Target: mean nearest-neighbour distance of Sc2Se3 (Pnma) equal to 2.770 Å, tolerance 0.002 Å. Variable: biaxial strain in the (100) plane. Method: PBE. Program: VASP. Runs are available only at the following settings: -2, -1, 0, +1 and +2 %.

At 0 %, the calculated value is 2.763 Å. As stretching a crystal usually moves its atoms apart, a value that is too low indicates on which side to continue. The next run uses +1 % and yields 2.767 Å. A straight line through the two most recent results crosses the target at approximately +1.8 %. Calculated at +2 %: 2.771 Å. This meets the target within the tolerance, which concludes the search.